Search over strain along [010] under uniaxial stress for the wanted minimum direct gap of Si5Ge (Pmma)

The question for Si5Ge (Pmma) is at which strain along [010] under uniaxial stress its minimum direct gap reaches 0.712 eV, within 0.010 eV. We are answering it with r2SCAN calculations in GPAW. The available settings are -2.4, -1.6, -0.8 and 0 %, and nothing in between can be run.

Starting from 0 %, we get 0.893 eV.

A value that is too high from the very end of the range narrows things down to one side. Our next run therefore used -0.8 %, and it returned 0.809 eV.

Drawing a straight line through the last two results puts the target near -1.72 %. We ran the closest available setting, -1.6 %, and got 0.709 eV.

This meets the target of 0.712 eV within the tolerance, and the search is finished.